This search looks for the biaxial strain in the (0001) plane that gives NbMoCN (P3m1) a density of 8.001 g/cm³, with a tolerance of 0.030 g/cm³. All runs use PBE in VASP. Runs are available only at -2.4, -1.2, 0, +1.2 and +2.4 %.

The search starts at 0 %, which gives 8.273 g/cm³.

So far the value was too high. The next setting, +2.4 %, lies on the side indicated by the fact that stretching a crystal usually lowers its density. Its result was 7.984 g/cm³.

This is within the tolerance. The search ends after two runs.

Interpolating between the runs places exactly 8.001 g/cm³ at about +2.26 %.